Runs with B3LYP in PySCF are used to locate the strain along [11-20] under uniaxial stress at which the minimum direct gap of MoS2 (P6_3/mmc) equals 2.815 eV, within 0.008 eV. The structures used here were first relaxed with PBE+D3(BJ). The calculations can be done at -1.5, -0.75, 0, +0.75 and +1.5 % and at no other settings.

Initial setting +0.75 %. Result: 2.703 eV. With the value too low and only one run so far, the next run is at 0 %. It gives 2.745 eV. A straight line through the last two runs reaches the target at about -1.25 %. Nearest available setting -1.5 %: 2.816 eV. That meets the target 2.815 eV within tolerance. Search stopped after three runs.

For reference, the full sequence of runs is tabulated below.

| strain (%) | minimum direct gap (eV) |
|---|---|
| 0.75 | 2.703 |
| 0 | 2.745 |
| -1.5 | 2.816 |